The task is to find the pressure at which ReWTe4 (P-6m2) has a lattice parameter c of 13.67 Å, to within 0.06 Å. Calculations with r2SCAN+rVV10, performed in VASP, provide the answer. Runs are available at 0, 1.5, 3 and 6 GPa and at no other settings.

A first calculation is made at 1.5 GPa. The result is 13.53 Å. The value obtained so far is too low. Since pressure usually shortens the lattice parameters, the next run uses 0 GPa, which gives 13.85 Å. Although the target of 13.67 Å lies between the results for 0 GPa and 1.5 GPa, which are adjacent among the available settings, neither is close enough. Setting 1.5 GPa comes closest, with 13.53 Å. Interpolating linearly, the target would be reached at about 0.8 GPa.